# Selecting one of the crystals of space group I-42m by its maximum zone-centre phonon frequency without LO shift

The search covers 10 crystals of space group I-42m. Target: a maximum zone-centre phonon frequency without LO shift of 838 cm⁻¹, within 30 cm⁻¹. Each run is one MACE-MPA-0 calculation in MACE 0.3.16 for one candidate. From earlier calculations, the mean nearest-neighbour distance of each candidate is known:

\begin{tabular}{lr}
\hline
candidate & mean nearest-neighbour distance (Å) \\
\hline
NaLaSn2O6 & 2.16 \\
SrCaTi2O6 & 2.09 \\
NaLaHf2O6 & 2.18 \\
In2CdGeBi4 & 2.85 \\
NiP4C3 & 1.92 \\
In2CdGeSb4 & 2.75 \\
GaAgHg2Te4 & 2.76 \\
Na3NbO8 & 1.77 \\
NaLaTi2O6 & 2.08 \\
In2CdGeAs4 & 2.56 \\
\hline
\end{tabular}

In crystals of space group I-42m, mean nearest-neighbour distance and maximum zone-centre phonon frequency without LO shift mostly move in opposite directions: a larger mean nearest-neighbour distance goes with a lower maximum zone-centre phonon frequency without LO shift. Earlier results show this, and we use it here.

The first candidate is NaLaSn2O6. Its maximum zone-centre phonon frequency without LO shift comes out at 717 cm⁻¹.

The result is below the target. Next: a crystal with a smaller mean nearest-neighbour distance, namely NaLaTi2O6 (2.08 Å). Result: 807 cm⁻¹.

This is too low. So the next crystal should have a smaller mean nearest-neighbour distance. We take NiP4C3, with mean nearest-neighbour distance 1.92 Å. It gives 435 cm⁻¹.

For NiP4C3, the value moved the wrong way. The mean nearest-neighbour distance alone does not decide the result. We continue. Since the result is too low, we choose a crystal with a smaller mean nearest-neighbour distance. This is Na3NbO8, at 1.77 Å. Its result is 854 cm⁻¹.

Done. Na3NbO8 has 854 cm⁻¹, close enough to 838 cm⁻¹. In total: four runs.